Searching among crystals of space group I-42m for a chosen elastic constant C12

The search covers 10 crystals of space group I-42m, with the goal of an elastic constant C12 of 60 GPa within 2 GPa. One candidate at a time is calculated with PET-OMAD-S, run in UPET.

The table below gives the mean nearest-neighbour distance of each candidate, taken from earlier calculations.

| candidate | mean nearest-neighbour distance (Å) |
|---|---|
| VCu3S4 | 2.2104 |
| Zn2InAuSe4 | 2.4899 |
| Cu2HgGeTe4 | 2.5941 |
| Ga4SbPN2 | 2.1498 |
| ZnCu2SiSe4 | 2.3492 |
| ZnTl2GeSe4 | 2.6059 |
| Ga4SiSn3 | 2.6552 |
| SrLi2GeS4 | 2.3805 |
| CdAg2SiSe4 | 2.4199 |
| NbCu3Se4 | 2.3860 |

In earlier results for crystals of space group I-42m, candidates with a larger mean nearest-neighbour distance have mostly had a lower elastic constant C12. This is used here to narrow the choice.

For VCu3S4, the first candidate, the result is 86 GPa. Since the last result is too high, CdAg2SiSe4 is chosen next for its larger mean nearest-neighbour distance of 2.4199 Å. The calculation gives 48 GPa. A straight line through the last two results puts the target at a mean nearest-neighbour distance of about 2.3537 Å. Of the candidates left, ZnCu2SiSe4 (2.3492 Å) comes nearest, and it gave 59 GPa. This crystal is therefore the one that was looked for, and the search ends here.